For Ni7PdSi8 (Pm), we search for the biaxial strain in the (010) plane that gives a mean nearest-neighbour distance of 2.3069 Å within 0.0004 Å. The calculations use PBE in VASP. The available settings are -1, -0.5, 0, +0.5 and +1 %, and no others.

At 0 %, the first run yields 2.3051 Å.

The value so far is too low. Since stretching a crystal usually moves its atoms apart, the next run moves to +1 %, which gives 2.3090 Å.

The last two runs, joined by a straight line, point to about +0.46 %. At +0.5 %, the nearest available setting, the result is 2.3068 Å.

This lies within the tolerance of the target, so the search ends.